Suppose a density of 3.6 g/cm³ is required, within 0.1 g/cm³. Which of 9 crystals that contain scandium provides it? We calculate candidates one at a time, using MACE with MACE-MPA-0+D3(BJ). Already available for each candidate is its mean atomic mass, as listed here.

```
candidate,structure,mean atomic mass (u)
ScAl3O6,R-3,22.2
ScGaO3,I4/mcm,32.5
ScGaS3,P3m1,42.2
Sc3AlN4,Cmmm,27.2
Ba2ScBiO6,R-3,62.5
ScInO3,C2/m,41.6
YScAlN3,P3m1,33.8
LuScAl2O6,R3,37.0
ScAlO3,R32,24.0
```

For crystals that contain scandium, a higher mean atomic mass mostly goes with a higher density, as earlier results show. We use this to choose. To start, we take Ba2ScBiO6, which gives 6.9 g/cm³. To bring the result down, the search picks a crystal with a lower mean atomic mass: Sc3AlN4 (27.2 u). It gives 4.3 g/cm³. To bring the value down, ScAl3O6 is calculated (mean atomic mass 22.2 u, lower): 3.6 g/cm³. With this crystal the search ends after three runs.